**Search among crystals that contain germanium for a given density**

Among 13 crystals that contain germanium, one with a density of 6.529 g/cm³, within 0.200 g/cm³, is to be found. Candidates are calculated one at a time with PET-OMat-S in UPET 0.3.1.

Listed below is the mean atomic mass of each candidate, known beforehand.

```
candidate	structure	mean atomic mass (u)
Ni2PdSi4Ge	Pm	51
SiGe3Sn4	Pm	90
AlFe3Mo3Ge	Pm	69
Nb4Co4SiGe3	P-43m	71
GaGe2SbTe5	Cm	108
V2GePb	Pmmm	95
MgGeSnS3	P3m1	52
TiVGe2	Pmmm	61
Ni3Ge	P6_3/mmc	62
LiMg2Ge	F-43m	32
Nb2GeS	Imm2	73
PdPt5Ge3	Amm2	144
TiVGe2	Pmm2	61
```

Earlier results for crystals that contain germanium show that those with a higher mean atomic mass mostly have a higher density. This was used to guide the choice.

The first candidate is V2GePb, with a density of 9.106 g/cm³.

Too high. Next comes Nb4Co4SiGe3, whose mean atomic mass is lower (71 u). Result: 7.649 g/cm³.

A straight line through the last two points meets the target at a mean atomic mass of about 53 u. MgGeSnS3 is taken as nearest, at 52 u, and gives 4.092 g/cm³.

A linear estimate from the last two results places the target near a mean atomic mass of 65 u. The closest remaining candidate, Ni3Ge at 62 u, gives 9.084 g/cm³.

To bring the result down, TiVGe2 (Pmmm) is calculated next, with a lower mean atomic mass of 61 u. It gives 6.589 g/cm³.

The crystal sought has been found.